Searching crystals that contain niobium for a target longitudinal speed of sound

We have 10 crystals that contain niobium and want one whose longitudinal speed of sound is 5.7 km/s, give or take 0.1 km/s. The longitudinal speed of sound is calculated with PBEsol in ABINIT, one candidate at a time. Here is the mean nearest-neighbour distance of every candidate, as found in earlier calculations.

| candidate | structure | mean nearest-neighbour distance (Å) |
|---|---|---|
| NbMo | CsCl type | 2.768 |
| NbGaO4 | P2/c | 1.919 |
| KNbO3 | R3m | 2.070 |
| TaNbW2 | F-43m | 2.776 |
| NbAlO4 | P2/c | 1.892 |
| TaNbAl6 | Cmmm | 2.704 |
| TaNb | CsCl type | 2.839 |
| NbC | rock salt | 2.226 |
| Nb2PbO6 | P-31m | 2.047 |
| TaNbIr6 | Fm-3m | 2.747 |

Among crystals that contain niobium, a larger mean nearest-neighbour distance has mostly gone with a lower longitudinal speed of sound in earlier results, so that is our guide here.

1. First up is TaNb, with a longitudinal speed of sound of 4.5 km/s.
2. To bring the value up to the target, we chose a crystal with a smaller mean nearest-neighbour distance, namely TaNbAl6 at 2.704 Å. The result is 7.0 km/s.
3. The straight line through the last two results reaches the target at a mean nearest-neighbour distance of about 2.774 Å, so TaNbW2, with 2.776 Å, is next. It comes out at 4.8 km/s.
4. From the last two points, a straight line suggests a mean nearest-neighbour distance of about 2.747 Å. We picked TaNbIr6, the closest remaining candidate at 2.747 Å, and got 5.7 km/s.

That matches the target of 5.7 km/s, so this crystal is our answer and the search is done.